Which of 10 crystals of space group R-3m has a minimum direct gap of 8.07 eV, within 0.20 eV? To answer this, I calculated the minimum direct gap of one candidate after another with G0W0@PBE in VASP 6.6.1. I took the geometries from a prior relaxation with PBE+D3(BJ). The table below gives the known mean atomic mass for every candidate.

```
candidate  mean atomic mass (u)
Bi2Se3                      131
CdCl2                        61
Bi2S3                       103
As2S3                        49
ZnCl2                        45
Sc2Te3                       95
MgCl2                        32
Sb2TeSe2                    106
MgI2                         93
Sb2S3                        68
```

In earlier results for crystals of space group R-3m, the ones whose mean atomic mass is higher mostly have a minimum direct gap that is smaller. This trend, which I apply only within crystals of space group R-3m, guided the choice. The first candidate is Sc2Te3, whose minimum direct gap comes out as 1.94 eV. To raise the result, I turned to MgCl2, which has a lower mean atomic mass of 32 u. Its result is 8.14 eV. This crystal is therefore the one I was looking for.